# Searching crystals that contain zinc for a wanted band gap

Here we search among 16 crystals that contain zinc for one with a band gap of 2.21 eV, within 0.10 eV. Each candidate is calculated in turn with PBEsol in SIESTA 5.4.2. Earlier calculations provide the mean nearest-neighbour distance of every candidate. We collect them in the following table.

| candidate | structure | mean nearest-neighbour distance (Å) |
|---|---|---|
| ZnHg3Te4 | P-43m | 2.7308 |
| ZnGeO2 | Cmc2_1 | 1.9323 |
| Zn2CdSe2S | Cm | 2.4134 |
| Sc2ZnPb | P4/mmm | 2.9501 |
| VMnZn | Ama2 | 2.3055 |
| MgZn3O4 | Pmm2 | 1.9722 |
| MgZnTe2 | P3m1 | 2.6833 |
| ZnSiBi2 | P3m1 | 2.6943 |
| CaZnF4 | Cmmm | 2.0681 |
| CsZnH3 | cubic perovskite | 2.1977 |
| ZnAg | Fd-3m | 2.7132 |
| ZnIn4CdO8 | F-43m | 2.1356 |
| MgZnSiO4 | Imma | 1.7913 |
| ZnCdHg4Te6 | C2 | 2.7427 |
| ZnPbS2 | P4/mmm | 2.7726 |
| Mg4ZnO5 | C2/m | 2.1113 |

Earlier results for crystals that contain zinc show that those with a larger mean nearest-neighbour distance mostly have a smaller band gap, and we use this to guide the choice. We start with ZnPbS2, which gives 0.00 eV. The result is below the target, so we pick a crystal with a smaller mean nearest-neighbour distance. VMnZn, at 2.3055 Å, gives 0.00 eV. To bring the result up, we choose MgZnSiO4, whose mean nearest-neighbour distance is smaller at 1.7913 Å. The calculation gives 3.13 eV. From the last two results, a straight line reaches the target at a mean nearest-neighbour distance of about 1.9424 Å. We take ZnGeO2 (1.9323 Å), the nearest remaining candidate, and get 1.23 eV. No untried candidate has a mean nearest-neighbour distance between 1.7913 Å and 1.9323 Å, which is where the results so far and the search rule place the wanted crystal. The search therefore closes here, after four runs, with MgZnSiO4's 3.13 eV as the closest result.